Using MACE-MPA-0 in MACE, we search for the share of In replaced by Al that gives Ga3In5N8 (P-4) a lattice parameter c of 9.5176 Å, within a tolerance of 0.0400 Å. In this set of calculations, runs are possible at 0, 20, 60, 80 and 100 % and nowhere in between.

Starting at 80 %, we obtain 9.0318 Å.

The value is too low, and one run alone does not show the direction, so we add a run at 60 %. Result: 9.2129 Å.

From a linear estimate, the target should lie near 26 %. The closest setting available is 20 %, giving 9.5024 Å.

This is within the tolerance, and no further runs are needed.